**Selecting among films with (11-20) faces by ionisation energy**

Which of 14 films with (11-20) faces has an ionisation energy of 6.16 eV, within 0.10 eV? To answer this, the ionisation energy is calculated for one candidate at a time with PBE0 in the unnamed plane-wave code. Before these calculations, the crystal structures were relaxed with PBE.

Values of the band gap for all candidates, obtained in earlier calculations, are collected in the table below.

```
candidate           crystal structure             film  band gap (eV)
Ga2InAs2P(11-20)                 P3m1            8.2 Å          2.489
Si5Sn(11-20)                     P3m1  8.0 Å, H-capped          2.482
MgAlInO4(11-20)                   R3m            6.6 Å          4.010
In2CS(11-20)                      R3m            9.6 Å          1.480
Zn2Cd2Te3Se(11-20)                R3m           11.1 Å          2.721
Ga3InSb4(11-20)                   R3m           11.2 Å          1.613
Cd3Hg2SeS4(11-20)                 R3m            8.5 Å          2.649
Sc2SeC(11-20)                     R3m            9.5 Å          2.175
Ga5As2P3(11-20)                   R3m            5.9 Å          1.686
MgTiO3(11-20)                     R-3           10.2 Å          5.268
In4P3N(11-20)                     R3m           10.2 Å          1.759
KYF4(11-20)                      R-3m            8.1 Å          8.980
Ga4SbAsP2(11-20)                  R3m           10.2 Å          1.898
Al2Ga2SbAs3(11-20)                R3m           10.4 Å          1.842
```

Previous work on films with (11-20) faces shows that a larger band gap usually goes with a higher ionisation energy. Within films with (11-20) faces, this serves as a guide when choosing which candidate to calculate.

1. For Ga3InSb4(11-20), the first candidate, the ionisation energy comes out at 5.18 eV.
2. The result is below the target, which points to a crystal with a larger band gap. Zn2Cd2Te3Se(11-20), whose band gap is 2.721 eV, gives 6.18 eV.

This crystal matches the target within the tolerance and is the one sought.